Here we have 10 gold-doped crystals, and we want the one whose substitution energy is 1.411 eV, give or take 0.100 eV. The substitution energy of each candidate gets calculated with r2SCAN in the unnamed plane-wave code, one after the other. The table below lists the distance to the site's neighbours of each candidate, known from earlier calculations.

```
candidate   crystal structure                                                                 defect  mean distance to neighbours (Å)
CdP2                   Pna2_1                                             Au-doped, cell of 24 atoms                             2.48
Ti2MnNiO6                  R3                                             Au-doped, cell of 40 atoms                             2.49
AlRu                CsCl type                                             Au-doped, cell of 32 atoms                             2.62
Pd                        fcc                                             Au-doped, cell of 27 atoms                             2.78
Ta2Si                  I4/mcm                                             Au-doped, cell of 24 atoms                             2.68
LuScPt2Bi2                R3m                                             Au-doped, cell of 24 atoms                             2.90
Mg2AsI                   P3m1  Au-doped, −0.75% biaxial strain in the (0001) plane, cell of 36 atoms                             2.54
Th3Tl5                   Cmcm                                             Au-doped, cell of 32 atoms                             3.25
Nb3Ir                   Pm-3n                                             Au-doped, cell of 32 atoms                             2.92
AgPt3              Cu3Au type                                             Au-doped, cell of 32 atoms                             2.83
```

Here is what guides the choice: among gold-doped crystals, a larger distance to the site's neighbours mostly goes with a lower substitution energy, going by earlier results.

We start with Au-doped Ti2MnNiO6, whose substitution energy comes out as 3.833 eV.

The value is too high. A crystal with a larger distance to the site's neighbours is taken next, Au-doped LuScPt2Bi2 (2.90 Å), and gives 1.619 eV.

Taking a straight line through the last two results, the target lands at a distance to the site's neighbours near 2.94 Å, so we try Au-doped Nb3Ir, at 2.92 Å, and get 1.480 eV.

That matches 1.411 eV, so the search ends here after three runs.